Sought: the strain along [001] under uniaxial stress that gives Si7Ge3C4 (Cm) a mean nearest-neighbour distance of 2.0175 Å, within 0.0007 Å. All runs were made with PBE+D3 in CP2K. No settings other than -1.5, 0, +1.5 and +3 % were considered in the calculations.

A first run is made at 0 %. It gives 2.0083 Å. The next run used +3 %, which gave 2.0177 Å. This setting was chosen on the side indicated by physics, since stretching a crystal usually moves its atoms apart and the preceding value was too low. This value lies within the tolerance, so the search was concluded after two runs. An interpolation between the runs gives about +2.94 % for exactly 2.0175 Å.